Goal: a lattice parameter a of 4.97 Å for ThN (rock salt), within 0.01 Å, by tuning the share of Th replaced by Y. Calculations: PBEsol in the unnamed plane-wave code. My runs have to be done at one of 0, 25, 50, 75 and 100 %.

First setting tried: 50 %. Result: 5.01 Å. That is too high, and one run does not tell me which way to go, so I made a second run at 25 %. It gives 5.07 Å.

By a straight line through the last two results, the target lies at about 67 %. I ran the nearest setting, 75 %, and got 4.94 Å. The search ends here. 4.97 Å lies between what 50 % and 75 % give, and there is nothing available between them. Both results are outside tolerance. Closest: 75 %, 4.94 Å. Linear estimate for the target: about 64 %.